Locating a chosen mean nearest-neighbour distance among crystals of two elements

Among 13 crystals of two elements, we look for one whose mean nearest-neighbour distance comes to 2.6726 Å, allowing 0.0400 Å. The mean nearest-neighbour distance is obtained with optB88-vdW in SIESTA, candidate by candidate. As a guide, the known mean atomic mass of each candidate is collected in the table that follows.

| candidate | structure | mean atomic mass (u) |
|---|---|---|
| SiSe2 | Cc | 62.0 |
| CaF2 | Pnma | 26.0 |
| HfS2 | CdI2 type | 80.9 |
| MoGe | P6/mmm | 84.3 |
| FeO | P4_2/mmc | 35.9 |
| SiC | zinc blende | 20.0 |
| TiPt | CsCl type | 121.5 |
| IrO2 | fluorite | 74.7 |
| NaBr | rock salt | 51.4 |
| NaBi | P4/mmm | 116.0 |
| MoTe2 | P6_3/mmc | 117.0 |
| AlN | zinc blende | 20.5 |
| V2Co | antifluorite | 53.6 |

Earlier results for crystals of two elements show that those with a higher mean atomic mass mostly have a larger mean nearest-neighbour distance. This trend guides the choice of candidates.

Calculated first, TiPt has a mean nearest-neighbour distance of 2.7520 Å. Since the value exceeds the target, the search moves to NaBi, whose mean atomic mass of 116.0 u is lower. Its result is 3.4446 Å. Contrary to the rule of thumb, NaBi lies further from the target than the previous candidate. The mean atomic mass alone does not decide the outcome, and the search goes on. Being too high, the value points to a lower mean atomic mass. Accordingly, V2Co (53.6 u) is calculated next, giving 2.3988 Å. The linear estimate from the last two results is a mean atomic mass of about 69.9 u. Closest to this among those left is IrO2 at 74.7 u, giving 2.1430 Å. Against expectation, the calculation for IrO2 leads away from the target. Since the mean atomic mass does not account for everything, more candidates have to be tried. With the last value too low, MoGe is taken next, as its mean atomic mass (84.3 u) is higher. The calculation yields 2.6902 Å. This crystal is the one sought, and the search ends after five runs.